### Searching among films that contain iodine for a chosen ionisation energy

The question here is which of 11 films that contain iodine has an ionisation energy of 4.89 eV, to within 0.05 eV. I calculated the ionisation energy of the candidates one after another with SCAN, using VASP. For the geometries, I used structures relaxed beforehand with a different method, PBEsol. From earlier calculations, I compiled the band gap of all candidates, as listed below.

| candidate | crystal structure | film | band gap (eV) |
|---|---|---|---|
| CsI3(010) | Pnma | 6.8 Å | 2.2 |
| CsI(110) | rock salt | 8.1 Å | 3.9 |
| Mg2AsI(11-20) | P3m1 | 8.2 Å | 1.7 |
| LiIO3(10-10) | P6_3 | 9.4 Å | 4.2 |
| KI(001) | rock salt | 14.0 Å | 4.7 |
| Cs2ZrI6(111) | Fm-3m | 13.3 Å | 2.2 |
| Mg3H2I2Cl2(100) | – | 7 Å, I at the surface | 2.9 |
| Cd2P3I(001) | C2/c | 7.4 Å | 0.3 |
| InI(001) | Cmcm | 14.1 Å | 1.9 |
| KIO3(010) | P2_1/m | 12.7 Å | 3.7 |
| Na4H2ICl(11-20) | – | 7 Å, I at the surface | 3.9 |

For films that contain iodine, previous results indicate that the ionisation energy is mostly higher when the band gap is larger. This guided my selection.

1. My first calculation was for Mg3H2I2Cl2(100), giving 5.90 eV.
2. Since the result is above the target, the next candidate was Cd2P3I(001), with a smaller band gap of 0.3 eV. This gave 4.90 eV.

This crystal is therefore the one I was looking for.